The question here is which biaxial strain in the (001) plane brings the mean nearest-neighbour distance of ZrHfMo2C4 (C2/m) to 2.188 Å, with a tolerance of 0.002 Å. The runs were done with PBEsol in VASP. We can run the calculations at -2.4, -1.6, -0.8 and 0 %, and at no other settings.

At 0 %, the first result is 2.204 Å. The current result is too high. We know that stretching a crystal usually moves its atoms apart, so we move to -1.6 %, and the value there is 2.183 Å.

With the target between the results at -1.6 % and 0 %, we choose -0.8 % next and obtain 2.189 Å. This result is close enough to 2.188 Å, so we stop here.